# Which share of In replaced by Al gives In2O3 (R-3c) the mean nearest-neighbour distance I want

At which share of In replaced by Al does the mean nearest-neighbour distance of In2O3 (R-3c) reach 1.857 Å, within 0.010 Å? I answered this with r2SCAN calculations in VASP. The only settings available for runs are 0, 25, 50, 75 and 100 %.

I started at 25 %, which gives 1.994 Å.
The value is above the target. To see which direction lowers it, I ran 75 % next and got 1.893 Å.
Drawing a straight line through the last two results puts the target near 93 %. So next is 100 %, giving 1.855 Å.
This lies within the tolerance, which ends the search after three runs.

Below is the full list of runs, in the same order as I carried them out.

| share replaced (%) | mean nearest-neighbour distance (Å) |
|---|---|
| 25 | 1.994 |
| 75 | 1.893 |
| 100 | 1.855 |